This section describes a search over 14 crystals of space group I4/mmm. The target is a maximum zone-centre phonon frequency without LO shift of 585.12 cm⁻¹, with a tolerance of 20.00 cm⁻¹, and each maximum zone-centre phonon frequency without LO shift is computed with PET-MAD-S 1.6 in UPET 0.3.1, one candidate at a time.

The table below lists the mean atomic mass of each candidate, which is already known.

| candidate | mean atomic mass (u) |
|---|---|
| Pb5Te3S2 | 148 |
| Rh2IrSn | 129 |
| Hg5Te4S | 155 |
| Zr3CN2 | 52 |
| ZrTi4N5 | 35 |
| Ti2N2O | 28 |
| LuNi2Si2 | 70 |
| Zr2Ta3C5 | 79 |
| ZnHg2N2 | 99 |
| Ba2CaCl6 | 59 |
| YNi2P2 | 54 |
| ZnPb2TeSe2 | 128 |
| In3AsP2 | 80 |
| Zr2HfCN2 | 67 |

In crystals of space group I4/mmm, as earlier results show, the maximum zone-centre phonon frequency without LO shift mostly decreases as the mean atomic mass becomes higher. This served as our guide in the search.

We start with YNi2P2, which gives 383.96 cm⁻¹. The result is below the target. We therefore pick Ti2N2O, whose mean atomic mass is lower at 28 u, and obtain 711.91 cm⁻¹. A straight-line estimate through the latest two results gives a mean atomic mass of about 38 u. Of the candidates not yet calculated, ZrTi4N5 lies nearest, at 35 u, and yields 598.42 cm⁻¹. Since this crystal meets the target, we stop here.